A search among crystals that contain indium for a prescribed effective hole mass

Which of 9 crystals that contain indium has an effective hole mass of 0.7 mₑ, within 0.1 mₑ? To answer this, the effective hole mass is calculated candidate by candidate at the r2SCAN+D3(BJ)-ATM level using the unnamed plane-wave code.

Previously computed values of the minimum direct gap are collected for all candidates in the following table.

```
candidate   structure  minimum direct gap (eV)
In4As3P          Cmm2                     0.37
In4SbP3         P-43m                     0.38
GaInS2          P-6m2                     1.57
In3BiTe5Se         Cm                     0.53
CaInAsO        P6_3mc                     1.34
InHO             Fddd                     2.90
Al2GaIn2N5        R3m                     1.10
CuInS2          P-4m2                     0.36
InS            P6_3mc                     1.26
```

For crystals that contain indium, earlier data suggest that the effective hole mass is mostly larger where the minimum direct gap is larger, which is used to direct the search.

The search starts with In4SbP3, yielding 0.1 mₑ. Since the result lies below the target, the next candidate should have a larger minimum direct gap. The choice is InHO (2.90 eV), giving 0.7 mₑ. The target is reproduced within the tolerance, and this crystal is accordingly selected.